### Choice of biaxial strain in the (0001) plane for a target density in Cd5Sn (R32)

We look for the biaxial strain in the (0001) plane at which Cd5Sn (R32) has a density of 8.440 g/cm³, within 0.010 g/cm³. The runs use PBEsol in GPAW 26.7.0. The set of settings for which results can be obtained is limited to -1, 0, +1 and +2 %.

A first calculation at 0 % returns 8.531 g/cm³. The value so far is too high. Since stretching a crystal usually lowers its density, the next run uses +2 %. It gives 8.370 g/cm³. A line through the last two points meets the target at about +1.1 %. The run at +1 %, the nearest setting, yields 8.438 g/cm³. The result lies within the tolerance, and the search stops here, after three runs.